Finding the strain along [1-100] under uniaxial stress at which MgZnO2 (R-3m) attains a chosen volume per atom

At what strain along [1-100] under uniaxial stress does MgZnO2 (R-3m) reach a volume per atom of 9.160 Å³, within 0.007 Å³? I addressed this with a series of LDA calculations in SIESTA. Calculations can be carried out only at the following settings: -1.6, -0.8, 0, +0.8 and +1.6 %.

The first run, at -1.6 %, gave 9.138 Å³. It is known that stretching a crystal usually gives it more volume. As my value so far was too low, I moved to -0.8 %, where the calculation gave 9.175 Å³. For the adjacent settings -1.6 % and -0.8 %, the results enclose 9.160 Å³ but remain outside the tolerance. I found the closest agreement for -0.8 %, with 9.175 Å³. Linear interpolation between -1.6 % and -0.8 % suggests that the target corresponds to about -1.12 %.